This entry searches 13 crystals that contain phosphorus for an elastic constant C44 of 12 GPa, allowing a deviation of 3 GPa. Each candidate is calculated separately with PET-OMat-S in UPET 0.3.1.

The formation energy of each candidate, known from earlier calculations, is listed in the table below.

```
candidate          formation energy (eV/atom)
Al4In2AsP5 (P3m1)                       -0.45
Al5SbAs3P (R3m)                         -0.41
Nb5P6 (P6_3/mcm)                        -0.65
Fe2PI (P-6m2)                            0.06
In6Sb3As2P (P3m1)                       -0.14
Mn4P (Pm-3m)                             0.36
MgGeP2 (I-42d)                          -0.32
Ga3As2P (P3m1)                          -0.35
Ga2Ni6P (P-62m)                         -0.41
GaInP2 (P-4m2)                          -0.30
Li2MnCoP2 (P-4m2)                       -0.68
AlIn2P2N (P3m1)                         -0.17
Al3BSbP3 (P3m1)                         -0.13
```

The choice follows a trend seen in earlier results for crystals that contain phosphorus, in which a higher formation energy mostly goes with a lower elastic constant C44.

The first candidate is Mn4P, for which the elastic constant C44 comes out as 1 GPa.

This is too low, so a crystal with a lower formation energy is taken next: Fe2PI, whose formation energy is 0.06 eV/atom. It gives 12 GPa.

Its value lies within the tolerance, and this crystal is accordingly the one that was sought. The search required two runs.